## Screening crystals of the CsCl type for a target volume per atom

Worked exercise: from a list of 10 crystals of the CsCl type, identify one with a volume per atom of 21.5 Å³, give or take 1.0 Å³. The calculations use HSE06 in VASP and are done one by one. We start from the following table, which gives the known mean atomic mass of each candidate.

```
candidate  mean atomic mass (u)
RbAu                     141.22
MgB                       17.56
GaF                       44.36
CsI                      129.91
PbSe                     143.09
KCl                       37.27
PbS                      119.63
TiSe                      63.42
CdSe                      95.69
NaH                       12.00
```

For crystals of the CsCl type, earlier results indicate that the volume per atom is mostly larger where the mean atomic mass is higher. We let this steer the search.

Take GaF first. Its calculated volume per atom is 15.9 Å³.

The target has not been reached, and so the next choice is TiSe, with a higher mean atomic mass (63.42 u). This gives 16.1 Å³.

Since the value is too low, we choose CdSe, with a higher mean atomic mass of 95.69 u, and obtain 22.1 Å³.

This is the crystal that meets the target of 21.5 Å³, and we stop after three runs.